The task was to find, among 9 films that contain oxygen, one whose ionisation energy was 6.97 eV within 0.20 eV. Candidates were calculated one at a time with PBEsol in the unnamed code. The mean nearest-neighbour distance of each candidate was known from earlier calculations:

```
candidate	crystal structure	film	mean nearest-neighbour distance (Å)
SiGeO4(010)	Cmmm	6.1 Å	1.78
LiTaO3(11-20)	R3c	5.1 Å	1.86
NbAlO4(100)	P2_1	4.9 Å	1.84
Ba3Sc2O6(101)	I4/mmm	12.1 Å	2.18
Ca4Bi2O(100)	I4/mmm	4.7 Å	2.64
Li2O(001)	Pnma	11.7 Å	1.90
MgO(10-10)	P6_3/mmc	9.1 Å	1.99
AlBiO3(11-20)	R-3	7.6 Å	1.92
MgHfIn2O6(11-20)	P-3m1	5.2 Å	2.05
```

Earlier results for films that contain oxygen showed that those with a larger mean nearest-neighbour distance mostly had a lower ionisation energy, and this guided the choice.

We started with MgO(10-10), which gave 5.30 eV.

To bring the value up, we picked SiGeO4(010), with a smaller mean nearest-neighbour distance of 1.78 Å, and obtained 7.98 eV.

From a straight line through the two latest results, the target lay near a mean nearest-neighbour distance of 1.86 Å. We took LiTaO3(11-20), at 1.86 Å, and obtained 6.35 eV.

A straight line through the last two results put the target at a mean nearest-neighbour distance of about 1.83 Å. Of those left, NbAlO4(100) came nearest, at 1.84 Å, and gave 7.60 eV.

The results from four runs and the search rule narrowed the mean nearest-neighbour distance of the wanted crystal to between 1.84 Å and 1.86 Å. No untried candidate fell inside those bounds, so the search ended without a find. The closest value obtained was 6.35 eV, for LiTaO3(11-20).